The task is to find which of 12 point defects in crystals that contain sulfur has a change in volume per atom of -0.61 %, within 0.10 %. The change in volume per atom is calculated with r2SCAN+D3(BJ)-ATM in the unnamed plane-wave code, one candidate at a time. Previous calculations provide the distance to the site's neighbours for all candidates. They are shown in the table that follows.

| candidate | crystal structure | defect | mean distance to neighbours (Å) |
|---|---|---|---|
| PdS | P4_2/m | Cl-doped, cell of 32 atoms | 2.4313 |
| NbMo3S8 | P-6m2 | 4.17% P | 2.4144 |
| Cd3SeS2 | P3m1 | Cl-doped, cell of 24 atoms | 2.7658 |
| HfS3 | P2_1/m | Nb-doped, cell of 48 atoms | 2.5715 |
| AlAgS2 | P3m1 | Sc-doped, cell of 36 atoms | 2.5496 |
| WMo3SeS7 | P3m1 | P-doped, cell of 48 atoms | 2.4125 |
| NbMoSe2S2 | P-6m2 | 5.56% Bi | 2.8577 |
| Ag2HgSiS4 | I-42m | In-doped, cell of 32 atoms | 2.6145 |
| CuSbS2 | Pnma | 25% Ti | 2.3840 |
| Zn5Cd2Se2S5 | R3m | Sb-doped, cell of 42 atoms | 2.6667 |
| ZrTiS4 | P-3m1 | V-doped, cell of 24 atoms | 2.4236 |
| ZnCu2GeS4 | Pmn2_1 | Si-doped, cell of 32 atoms | 2.1489 |

For point defects in crystals that contain sulfur, previous results indicate that the distance to the site's neighbours and the change in volume per atom tend to rise together, those with a larger distance to the site's neighbours mostly having a larger change in volume per atom. We use this to pick candidates. The search starts with NbMoSe2S2 with 5.56% Bi. Its change in volume per atom is 1.14 %. The result lies above the target. We therefore turn to a crystal with a smaller distance to the site's neighbours, namely Nb-doped HfS3 (2.5715 Å), and obtain -0.66 %. This crystal is therefore the one we were looking for.